For Si6GeSn (P-42m), we want to find the pressure at which the lattice parameter a comes to 5.48 Å, within 0.01 Å. We answer this with calculations using PBEsol in GPAW 26.7.0. Only the following settings are open to us for calculations: 0, 1.5, 3 and 6 GPa. Any answer must come from one of these.

To start, we run the calculation at 0 GPa. It gives 5.60 Å. Let us use what we know from physics. The current value is too high, and pressure usually shortens the lattice parameters. That points us toward 1.5 GPa, and the calculation gives 5.57 Å. A straight line through the last two runs reaches the target at about 6.0 GPa. The nearest setting available is 6 GPa, and it gives 5.48 Å. This meets the target: at 6 GPa, the value is 5.48 Å, close enough to 5.48 Å. That took three runs.

For reference, here are all the runs from this example, listed in the order they were made.

```
pressure (GPa)  a (Å)
0                5.60
1.5              5.57
6                5.48
```